Search over biaxial strain in the (001) plane for a chosen volume per atom of SnSiO4 (Cmmm)

This search looks for the biaxial strain in the (001) plane that brings the volume per atom of SnSiO4 (Cmmm) to 10.14 Å³, to within 0.03 Å³, using PBEsol calculations in CP2K 2026.2. The set of permitted settings is limited to -2, -1, 0, +1 and +2 %.

The initial run is made at -2 % and gives 9.95 Å³. 0 % is chosen next because the value is too low and stretching a crystal usually gives it more volume. The calculation returns 10.22 Å³.

A straight line through the last two runs reaches the target at about -0.6 %. The nearest available setting is -1 %, which gives 10.08 Å³. Between -1 % and 0 % the result passes the target of 10.14 Å³, but both values stay outside the tolerance and no further setting is available. The best result is 10.08 Å³, at -1 %. A straight line through the two results reaches the target at about -0.6 %.